Finding the strain along [0001] under uniaxial stress that gives Sc5GaN6 (P-6m2) the wanted minimum direct gap

The question here is at which strain along [0001] under uniaxial stress the minimum direct gap of Sc5GaN6 (P-6m2) reaches 1.204 eV, within 0.020 eV. Calculations with LDA in GPAW with local orbitals are used to answer it. Before these calculations, the structures were relaxed with r2SCAN. Calculations can be run only at the following settings: -1.5, 0, +1.5 and +3 %.

The first run, at 0 %, gives 1.484 eV. This is too high, and one run alone does not show which way to go, so a second run is made at +1.5 %. It gives 1.349 eV.

A straight line through the last two runs reaches the target at about +3.1 %. The nearest available setting is +3 %, which gives 1.215 eV. This is within the tolerance, so the search ends here after three runs.